**Targeting a given minimum direct gap within crystals that contain zirconium**

Which of 14 crystals that contain zirconium has a minimum direct gap of 2.073 eV within 0.100 eV? To answer this, the minimum direct gap was calculated candidate by candidate using PBE+D3(BJ) in VASP.

The candidates and their mean nearest-neighbour distances, as obtained in earlier calculations, are as follows.

| candidate | structure | mean nearest-neighbour distance (Å) |
|---|---|---|
| ZrSn4S10 | P-3m1 | 2.577 |
| ZrHfSe3S3 | Pm | 2.443 |
| ZrTiSeS5 | Pm | 2.337 |
| ZrF4 | Ccce | 2.126 |
| SrZrBr2O2 | P4mm | 2.495 |
| ZrHfSi2O8 | C2/m | 1.787 |
| ZrHfSi2O8 | Amm2 | 1.865 |
| ZrHf4Se10 | C2/m | 2.667 |
| ZrPbN2 | P3m1 | 2.133 |
| ZrHfO4 | C2/m | 2.101 |
| ZrAsBr | P3m1 | 2.686 |
| ZrBrN | R-3m | 2.390 |
| ZrHfS4 | C2/m | 2.539 |
| ZrSn3Se8 | P-3m1 | 2.712 |

The choice of candidates relied on earlier results for crystals that contain zirconium, in which the minimum direct gap is mostly smaller where the mean nearest-neighbour distance is larger.

1. For ZrHfS4, the first candidate, the calculated minimum direct gap is 0.729 eV.
2. Since the value falls short of the target, ZrBrN was taken next because of its smaller mean nearest-neighbour distance of 2.390 Å. The result is 2.045 eV.

The result matches the target of 2.073 eV within the tolerance, so this is the crystal sought.